### Memo: which of the crystals of space group I4_1/amd that contain oxygen meets the wanted maximum zone-centre phonon frequency without LO shift

Out of 13 crystals of space group I4_1/amd that contain oxygen, I want one whose maximum zone-centre phonon frequency without LO shift comes to 492.9 cm⁻¹ within 20.0 cm⁻¹. The calculations use PBEsol in the unnamed code, and I do them for one candidate at a time.

The candidates and their volumes per atom, taken from earlier calculations, are listed below.

\begin{tabular}{lr}
\hline
candidate & volume per atom (Å³) \\
\hline
ZrO2 & 14.192 \\
Li2ZnO4 & 9.640 \\
TaBO4 & 8.830 \\
TaInO4 & 12.181 \\
LuVO4 & 12.632 \\
CaCr2O4 & 10.842 \\
TaAlO4 & 10.572 \\
SrAg2O2 & 16.330 \\
BaAg2O2 & 18.004 \\
ThO2 & 19.409 \\
CeO2 & 17.663 \\
TaGaO4 & 11.017 \\
ZnCr2O4 & 10.085 \\
\hline
\end{tabular}

Earlier results for crystals of space group I4_1/amd that contain oxygen show that those with a larger volume per atom mostly have a lower maximum zone-centre phonon frequency without LO shift. This relation guides the choice among the candidates.

The first calculation, for SrAg2O2, gives a maximum zone-centre phonon frequency without LO shift of 543.7 cm⁻¹. Above the target, so next comes CeO2, whose volume per atom is larger at 17.663 Å³. It gives 473.9 cm⁻¹. CeO2 meets the target with 473.9 cm⁻¹, after two runs.